### Pressure required for a target maximum zone-centre phonon frequency without LO shift in ZrTiPd2Sn2 (P-4m2)

ZrTiPd2Sn2 (P-4m2): the pressure is sought at which the maximum zone-centre phonon frequency without LO shift equals 234.11 cm⁻¹ within 1.00 cm⁻¹. Runs use PET-MAD-S 1.6 in UPET. The available settings are limited to 0, 2, 4 and 6 GPa.

Run 1 at 0 GPa yields 221.39 cm⁻¹. The first run used the setting at one end of the range, and its value came out too low. That leaves only the settings on one side, so 4 GPa is tried next. It gives 236.78 cm⁻¹.

Between 0 GPa and 4 GPa lies the target. At 2 GPa the value is 229.32 cm⁻¹. The search stops with no accepted setting. The results for 2 GPa and 4 GPa, which are neighbouring settings, enclose the target of 234.11 cm⁻¹, but both miss the tolerance. 4 GPa gives the nearest value, 236.78 cm⁻¹. A linear estimate places the target near 3.3 GPa.